Target: strain normal to the plane of PbSe (rock salt) at 1.029 % ± 0.200 %. Variable: biaxial strain in the (111) plane. Method PBEsol, program CP2K. Runs are available only at -2, -1, +1 and +2 %.

First run at +2 % gives −2.235 %. The result is too low, and a crystal that is stretched in a plane usually gets thinner across it. That points to +1 %, which was run next and gives −1.065 %. Estimate by straight line: −0.8 %. Next run at −1 %: 1.075 %. The result is close enough to 1.029 %. Search ends.

Run list, in order of execution:

```
strain (%)  normal strain (%)
2                      −2.235
1                      −1.065
−1                      1.075
```